Which biaxial strain in the (0001) plane gives Pt2SnS6 (P-3m1) a minimum direct gap of 1.294 eV, within 0.010 eV? We address this with GLLB-SC calculations in GPAW 26.7.0. The geometries come from an earlier relaxation with PBE+D3(BJ). Calculations are available only at -2, -1, 0, +1 and +2 %.

At 0 %, the first calculation yields 1.362 eV. The result lies above the target. A second run at -2 % is needed to find the direction. It yields 1.509 eV. Fitting a straight line to the last two points gives roughly +0.9 %. The nearest setting we can use is +1 %. It returns 1.291 eV. It matches 1.294 eV within the tolerance. The search ends after three runs.